Tuning the band gap of ZnS (P6_3mc) by biaxial strain in the (0001) plane

I want to know at what biaxial strain in the (0001) plane the band gap of ZnS (P6_3mc) comes to 2.928 eV, within 0.020 eV, and I determine this from HSE06@PBE calculations run in GPAW. I did not relax the structures in this step. They had been relaxed with PBE beforehand. I can run the calculation at 0, +1.2, +2.4 and +3.6 % and at no other setting.

The first run, at 0 %, gives 3.197 eV.

The first run was at the end of the setting range, and its value was too high. With only one direction left, I moved to +1.2 %, which gave 3.085 eV.

A linear estimate from the last two points puts the target near +2.9 %. I ran the closest setting, +2.4 %, and got 2.940 eV.

This is close enough to the target of 2.928 eV, and the search ends after three runs.